Finding the biaxial strain in the (0001) plane that gives NbWTeSe3 (P3m1) a chosen in-plane stress

The goal is an in-plane stress of 3.9 GPa for NbWTeSe3 (P3m1), with a tolerance of 0.5 GPa. We vary the biaxial strain in the (0001) plane and calculate each case with r2SCAN+rVV10 in the unnamed plane-wave code. Not every setting can be computed. The runs are limited to -3, -1.5, +1.5 and +3 %.

At -1.5 %, the starting point, the value comes out as -3.0 GPa. Here the result is too low. Since more stretching needs more tensile stress, we can tell where to look rather than guess. The next run uses +1.5 %, and it yields 2.8 GPa. The last step went the right way but not far enough. The next run goes further, to +3 %, and gives 5.3 GPa. We have now tried +1.5 % and +3 %, which sit next to each other among the settings. Their results lie on either side of 3.9 GPa, but neither is close enough. The best we can report is +1.5 %, with 2.8 GPa. A straight line between the two points meets the target at roughly +2.2 %.